**Finding the crystal among crystals that contain magnesium with the wanted formation energy**

We have 16 crystals that contain magnesium and want one whose formation energy is -1.158 eV/atom, give or take 0.100 eV/atom. The formation energy is calculated with MACE-MPA-0 in MACE, one candidate at a time. Here is the mean nearest-neighbour distance of every candidate, as found in earlier calculations.

```
candidate   structure  mean nearest-neighbour distance (Å)
CaMgSi2O6         R-3                               1.8693
MgCo3C          Pm-3m                               2.0416
MgZnCu2O4        Pmmm                               2.1217
Mg3HgSe2S2       P3m1                               2.5399
Mg5HgO6          P2/m                               2.1276
LaMgNO         P4/mmm                               2.3389
SrMg2Bi2        P-3m1                               3.0678
Mg4SiPbO8       F-43m                               1.9125
MgNi2Sn       Heusler                               2.6698
Mg4HgSe2S3        R3m                               2.5209
Mg3ZnSn2O8       R-3m                               2.0255
MgPb2TeO6       Fm-3m                               2.1450
Mg2Zn2CdS5       Imm2                               2.4284
MgZr2O5          Cmcm                               2.0544
MgGeO2           Amm2                               2.0864
Mg2CdSe2S        Imm2                               2.5306
```

Earlier results for crystals that contain magnesium show that those with a larger mean nearest-neighbour distance mostly have a higher formation energy. We use this to guide the choice.

The search opens with MgZnCu2O4. Its formation energy is -1.350 eV/atom. Too low. Going to a larger mean nearest-neighbour distance, we tried MgPb2TeO6 (2.1450 Å) and got -1.611 eV/atom. The rule of thumb did not hold for MgPb2TeO6, whose result is further from the target. Other factors besides the mean nearest-neighbour distance play a part, so we keep going. To bring the value up to the target, we chose a crystal with a larger mean nearest-neighbour distance, namely LaMgNO at 2.3389 Å. The result is -1.795 eV/atom. The result for LaMgNO moved away from the target, against the rule of thumb, so the mean nearest-neighbour distance is not all that matters. We carry on with the search. To bring the value up to the target, we chose a crystal with a larger mean nearest-neighbour distance, namely Mg3HgSe2S2 at 2.5399 Å. The result is -1.017 eV/atom. A linear estimate from the last two results points to a mean nearest-neighbour distance near 2.5035 Å. The nearest remaining candidate is Mg4HgSe2S3 (2.5209 Å), which gives -1.108 eV/atom. This crystal meets the target of -1.158 eV/atom, which completes the search.